Which of the crystals that contain indium has the minimum direct gap I want?

Among 12 crystals that contain indium I want to find one with a minimum direct gap of 3.14 eV, within 0.10 eV. The minimum direct gap is computed with PBE0@PBE in GPAW 26.7.0 for one candidate after another. The crystal structures had been relaxed beforehand with a different method, PBEsol.

What I have to start with is the mean atomic mass of each candidate, listed below.

\begin{tabular}{lrr}
\hline
candidate & structure & mean atomic mass (u) \\
\hline
AlIn3N4 & Cm & 53.43 \\
AlIn3O6 & Cm & 46.74 \\
AlIn4As3P2 & C2 & 77.30 \\
Ga5InN6 & Cm & 45.62 \\
Al3InO6 & R3 & 29.18 \\
NbInPb2O6 & P4/mmm & 71.81 \\
Al2InN3 & Cm & 35.13 \\
Al2GaInSe6 & Pm & 71.23 \\
AlInO3 & R-3c & 37.96 \\
AlInS3 & P6\_3/mmc & 47.60 \\
In2TeS & Pmn2\_1 & 97.32 \\
AlGa2InS6 & Cm & 47.36 \\
\hline
\end{tabular}

Earlier results for crystals that contain indium show that those with a higher mean atomic mass mostly have a smaller minimum direct gap. I use this to guide my choice. My first choice is Al3InO6, with a result of 6.28 eV. Since the value lies above the target, I choose a crystal with a higher mean atomic mass. This is AlIn4As3P2 (77.30 u), which gives 1.80 eV. That is too low, so I turn to a crystal with a lower mean atomic mass: AlIn3N4, at 53.43 u. It gives 1.97 eV. The result is too low. The next candidate should have a lower mean atomic mass, so I take AlInO3, with 37.96 u, and obtain 4.41 eV. A straight line through the last two results puts the target at a mean atomic mass of about 46.01 u. Of the crystals left, Ga5InN6 comes nearest, at 45.62 u, and it gives 3.10 eV. The result lies within the tolerance of the target, which makes this the crystal I wanted.